We want the biaxial strain in the (100) plane at which Zn2CdTe3 (C222_1) has a band gap of 1.532 eV, within 0.010 eV. The calculations for this are done with GLLB-SC in GPAW. A different method, r2SCAN, was used earlier to relax the crystal structures. Only the settings 0, +0.75, +1.5 and +2.25 % can be used for the runs, so we have to pick from this list.

We start at 0 % and get 1.658 eV. Here is what we know so far: the first run used the end of the range, and its value is too high. The remaining settings all lie on one side of it. Trying +0.75 % next, we get 1.606 eV. Following a straight line through the last two runs, the target should be at about +1.82 %. So we try +1.5 %, the nearest available setting, and get 1.526 eV. We have hit the target of 1.532 eV closely enough, so no more runs are needed. In total the search took three runs.

Here are all the runs from this walkthrough, shown in the order we ran them.

```
strain (%)  band gap (eV)
0                   1.658
0.75                1.606
1.5                 1.526
```